## Screening crystals of two elements by minimum direct gap

The aim is to find which of 11 crystals of two elements has a minimum direct gap of 3.297 eV to within 0.200 eV. Candidates are taken one at a time and calculated with PBE0@PBE in GPAW. The crystal structures had been relaxed with rev-vdW-DF2 before these calculations.

The table below lists the mean atomic mass of each candidate, which is already known.

```
candidate        mean atomic mass (u)
BP (P-6m2)                         21
BN (wurtzite)                      12
SnBr2 (Pnma)                       93
GeF2 (Pnma)                        37
GaSe (P6_3/mmc)                    74
MoO3 (P2_1/m)                      36
BN (Fmm2)                          12
BAs (P-6m2)                        43
GeF2 (rutile)                      37
BN (P-6m2)                         12
SiC (P-6m2)                        20
```

In crystals of two elements, as earlier results show, the minimum direct gap mostly decreases as the mean atomic mass becomes higher. This served as our guide in the search.

The first candidate is GaSe, and its minimum direct gap comes out as 2.256 eV.

Since the value is too low, the next choice is BAs, with a lower mean atomic mass of 43 u. Its result is 1.643 eV.

Here the result for BAs went against the trend in mean atomic mass, moving away from the target. We take this into account and continue. To bring the value up, we take BP, which has a lower mean atomic mass (21 u). This gives 1.804 eV.

The result is below the target. We therefore pick BN (wurtzite), whose mean atomic mass is lower at 12 u, and obtain 10.658 eV.

A linear estimate from the last two results gives a mean atomic mass of about 19 u. The closest remaining candidate is SiC, at 20 u. It gives 3.320 eV.

This crystal therefore meets the requirement, which completes the search after five runs.